### Screening crystals that contain titanium for a specified volume per atom

The question in this section is which of 10 crystals that contain titanium has a volume per atom of 10.096 Å³, to within 0.100 Å³. The volume per atom was calculated one candidate at a time with PBEsol+U in the unnamed plane-wave code.

The table below gives the mean atomic mass of every candidate, which was known beforehand.

| candidate | mean atomic mass (u) |
|---|---|
| ZrTiPb2O6 (P4mm) | 65 |
| HfTiO4 (P4/mmm) | 48 |
| TiTa2NbO8 (C2/m) | 53 |
| ZrTi3O8 (C222) | 30 |
| Ba2TiSnO6 (Fm-3m) | 54 |
| TiSiO4 (Cmmm) | 23 |
| Sr2TiGeO6 (Fm-3m) | 39 |
| ZrTi3O8 (I-42m) | 30 |
| Ba2ZrTiO6 (Fm-3m) | 51 |
| ZrTiPb2O6 (Pmm2) | 65 |

For crystals that contain titanium, earlier results suggest that a higher mean atomic mass usually goes with a larger volume per atom. This trend helped to decide which candidate to try next.

The calculation for ZrTiPb2O6 (P4mm), the first candidate, gives 13.563 Å³. Since the result is too high, I moved to ZrTi3O8 (I-42m), whose mean atomic mass is lower at 30 u, and this gives 10.153 Å³. The result is within the tolerance of the target, which means this is the crystal being looked for. The search took two runs.